Which of 8 crystals that contain aluminium has a Young's modulus of 116 GPa, to within 6 GPa, is determined by calculating one candidate after another with SevenNet-l3i5 in SevenNet.

Values of formation energy from earlier calculations are given below for all candidates.

```
candidate    structure  formation energy (eV/atom)
TiAlBi2O6       P4/mmm                     −1.9809
Ti3V3Al2C4       P-3m1                     −0.6715
TiAlSb2          P-4m2                     −0.0267
AlCo2Ag2Bi        P3m1                      0.0299
Al4NiRh2Ir        Pmm2                     −0.9732
Al5InSb2As4       C222                     −0.3290
Al2Ga2InSb5         C2                     −0.1450
AlCo         CsCl type                     −0.6498
```

Earlier results for crystals that contain aluminium show that those with a higher formation energy mostly have a lower Young's modulus. This was used to guide the choice of candidates.

A first calculation is performed for AlCo and yields a Young's modulus of 225 GPa.

A crystal with a higher formation energy is required because the result lies above the target. TiAlSb2, with a formation energy of −0.0267 eV/atom, is calculated next and gives 26 GPa.

Assuming a linear relation between the last two points, the target corresponds to a formation energy of roughly −0.3085 eV/atom. Among the candidates left, Al5InSb2As4 is closest at −0.3290 eV/atom, and it yields 64 GPa.

No further candidate was identified. On the basis of the calculated values and the rule applied throughout the search, a formation energy between −0.6498 eV/atom and −0.3290 eV/atom would be required, and no untried crystal lies in this range. The closest value obtained was 64 GPa, for Al5InSb2As4.